Searching crystals that contain selenium for a given longitudinal speed of sound

The question here is which of 10 crystals that contain selenium has a longitudinal speed of sound of 3.738 km/s, within 0.060 km/s. We calculate the longitudinal speed of sound one candidate at a time with Stillinger-Weber in LAMMPS.

From earlier calculations, we already know the mean nearest-neighbour distance of each candidate:

| candidate | structure | mean nearest-neighbour distance (Å) |
|---|---|---|
| ZnHgSe2 | Cm | 2.5026 |
| Zn2Cd2SeS3 | R3m | 2.4230 |
| ZnCd2Hg3Te3Se3 | Cm | 2.6352 |
| Hg4Te3Se | P3m1 | 2.7326 |
| Cd2HgTe2Se | P3m1 | 2.7063 |
| Hg10TeSe8S | Cm | 2.6207 |
| Cd10Te8SeS | Pm | 2.7240 |
| Zn8Cd2Te5Se4S | Pm | 2.5051 |
| Zn3CdTeSe2S | Cm | 2.4643 |
| HgSe | zinc blende | 2.6344 |

We can use a trend from earlier results: among crystals that contain selenium, when the mean nearest-neighbour distance goes up, the longitudinal speed of sound mostly goes down. So when the longitudinal speed of sound should be lower, we pick a candidate whose mean nearest-neighbour distance is larger.

1. We begin with HgSe. The calculation gives 3.050 km/s.
2. With the value below the target, Zn8Cd2Te5Se4S is tried next for its smaller mean nearest-neighbour distance of 2.5051 Å. The result is 4.359 km/s.
3. The result exceeds the target. The next choice, Hg10TeSe8S, has a larger mean nearest-neighbour distance of 2.6207 Å and gives 3.053 km/s.

One thing to write down before we move on: this search finished without a hit. The rule we searched by and the numbers so far both point to a mean nearest-neighbour distance between 2.5051 Å and 2.6207 Å, yet none of the candidates left untried has one in that range. Of everything we ran, Zn8Cd2Te5Se4S came closest, at 4.359 km/s.